### Matching a target mean nearest-neighbour distance among crystals of space group P6_3/mmc

The question is which of the 13 crystals of space group P6_3/mmc reaches a mean nearest-neighbour distance of 2.1062 Å within 0.0500 Å. Each candidate gets its own calculation with r2SCAN in GPAW.

The candidates and their known mean atomic mass are as follows:

| candidate | mean atomic mass (u) |
|---|---|
| LuAlO3 | 50.0 |
| NaCuAs | 53.8 |
| GeO2 | 34.9 |
| NiSb | 90.2 |
| Cs3AuS | 125.6 |
| CaAgAs | 74.3 |
| ScAuSn | 120.2 |
| NaLiS | 20.7 |
| Mo3C2 | 62.4 |
| LiIn3 | 87.8 |
| PtSb | 158.4 |
| PdSb | 114.1 |
| TiAlAg | 60.9 |

Earlier results on crystals of space group P6_3/mmc give a trend. Where the mean atomic mass is higher, the mean nearest-neighbour distance is mostly larger. The choice of candidate follows it.

The first candidate is PdSb. Its mean nearest-neighbour distance comes out at 2.6438 Å.

That is too high. The next candidate has a lower mean atomic mass. It is Mo3C2, at 62.4 u, and it gives 2.0981 Å.

This crystal meets the target of 2.1062 Å. The search stops here.